# Matching a wanted minimum direct gap among crystals that contain tin

In this exercise we look among 15 crystals that contain tin for one with a minimum direct gap of 1.70 eV, within 0.06 eV. The minimum direct gap is calculated for one candidate at a time with PBE+D3(BJ) in VASP. Before starting, we gather the mean nearest-neighbour distance of each candidate from earlier calculations in the following table.

```
candidate   structure  mean nearest-neighbour distance (Å)
TiSn4Se2S8       P3m1                                 2.57
Hf2TiSnS8        P2/m                                 2.49
Sn5Se8S2        P-3m1                                 2.70
Sn3SeS5            R3                                 2.59
SnO2           P3_221                                 1.97
SnSe2          P6_3mc                                 2.73
GeSn2Se4S2         Cm                                 2.58
MgSn2O3        P2_1/m                                 2.09
MgSnO3           P4mm                                 2.01
Cd3Sn5O8         Imm2                                 2.21
ZrHfSnS6         P3m1                                 2.56
MgSnO2           I4mm                                 2.06
TiSn2Se2S4      P-3m1                                 2.56
GeSn3S8          P2/m                                 2.51
HfSn3S8          C2/m                                 2.56
```

We can guide the search with a trend seen in earlier results for crystals that contain tin: where the mean nearest-neighbour distance is larger, the minimum direct gap is mostly smaller.

We start with MgSn2O3, whose minimum direct gap comes out as 1.26 eV.

Because the value is below the target, we look for a smaller mean nearest-neighbour distance and take SnO2 (1.97 Å). Its result is 1.69 eV.

At 1.69 eV, the result for SnO2 meets the target of 1.70 eV, and the search is complete after two runs.